Calculations with B3PW91 in VASP 6.6.1 were used to find the biaxial strain in the (100) plane at which the band gap of Ga2O3 (C2/m) came to 4.492 eV, to within 0.020 eV. All crystals were taken in structures that had already been relaxed with r2SCAN. Runs were available for -2.4, -1.2, 0, +1.2 and +2.4 %, and only for these.

At -2.4 %, the starting point, the result was 4.541 eV. Next came 0 %, which gave 4.414 eV. It was chosen because the first run, made at an extreme setting, had given a value that was too high, leaving settings on one side only. The straight line through the last two points crossed the target at about -1.5 %. At -1.2 %, the nearest setting, the result was 4.491 eV. The result lay within the tolerance of the target, so no further runs were made.